# The density of crystals of space group Cm that contain oxygen compared with a target value

Using PBEsol in VASP, we calculate the density of 12 crystals of space group Cm that contain oxygen one by one until one reaches 8.254 g/cm³, within 0.100 g/cm³.

The table below lists each candidate with its mean atomic mass, which is known in advance.

```
candidate	mean atomic mass (u)
HfSn3O8	55.2
Li4Sn2S5O	36.8
Hf3GeO8	61.3
Ba3HfTi2O9	55.3
LaBi3O8	74.5
LaScNb2O8	41.5
Mg2Al3InO8	26.6
LaSb3O8	52.7
Zr3GeO8	39.5
CoCuSO	42.6
Ti3GeO8	28.7
MnCuSO	41.6
```

Earlier data on crystals of space group Cm that contain oxygen show a tendency that helps here. Those with a higher mean atomic mass mostly also have a higher density, and the next candidate is chosen accordingly.

We begin with LaSb3O8. Its density comes out as 6.601 g/cm³. The result falls short, and the next choice is Hf3GeO8, whose mean atomic mass of 61.3 u is higher. It yields 7.836 g/cm³. Since the result lies below the target, we turn to a crystal with a higher mean atomic mass. This is LaBi3O8, at 74.5 u, and it gives 8.323 g/cm³. With this result the search is complete, and this is the crystal that was looked for.